At which share of Hg replaced by Cd does the mean nearest-neighbour distance of HgSe (zinc blende) come to 2.6475 Å, within 0.0010 Å? This was determined from PBEsol calculations in Quantum ESPRESSO 7.5. Runs can only be performed at the following settings: 0, 25, 50, 75 and 100 %.

A first calculation was made at 75 %, giving 2.6397 Å. This is too low, and from one run the direction to go is not known, so a second run is made at 50 %. It gives 2.6433 Å.

From a straight line through the two most recent results, the target should be met near 21 %. The run was made at 25 %, the nearest possible setting, giving 2.6471 Å. That lies within the tolerance, and no further runs were needed.